At which biaxial strain in the (001) plane does the band gap of B6PN5 (Cm) come to 3.12 eV, within 0.05 eV? We answered this with GFN1-xTB calculations in tblite 0.8.0. Only -2.4, -1.2, 0, +1.2 and +2.4 % are available as settings for the runs.

Starting at 0 %, we obtain 3.73 eV.

This is too high. To find the direction, we made a second run at -2.4 %, which gives 3.14 eV. This is within the tolerance, and the search ends.